Picking one of the crystals that contain iron by its transverse speed of sound

Among 14 crystals that contain iron, I looked for one with a transverse speed of sound of 4.6 km/s to within 0.1 km/s. The calculations were done with PET-OMat-S in UPET 0.3.1, one candidate at a time. Here are the candidates with their mean atomic masses, which are known in advance:

```
candidate,structure,mean atomic mass (u)
MnFeCoPd,Pmmm,69.0
Fe3PdIr3,R3,121.5
MnFe4Co3Pt2,Pm,84.5
InFeBi2O6,R3,68.5
KHf2FeO6,Pmmm,54.8
FeNiGe2,P6/mmm,64.9
AlFeAsN,P3m1,42.9
Sr2TaFeO6,P4/mmm,50.8
MnIn2FeO6,P-6m2,43.6
TaFe2B4,Immm,48.0
AlFeBi2O6,R-3,59.7
In6FeOs,Pmn2_1,116.9
Li3FeN2,Ibam,17.4
Fe3NiPt2,C2/m,102.7
```

What helps here is that, for crystals that contain iron, earlier results show a higher mean atomic mass mostly going with a lower transverse speed of sound. I picked candidates on that basis.

1. First came KHf2FeO6. Its transverse speed of sound came out at 3.0 km/s.
2. Too low, so the search moved to a lower mean atomic mass. The next candidate, Li3FeN2 with 17.4 u, gave 4.6 km/s.

Since that is close enough to 4.6 km/s, this crystal is the one the search was meant to find, and the search ends after two runs.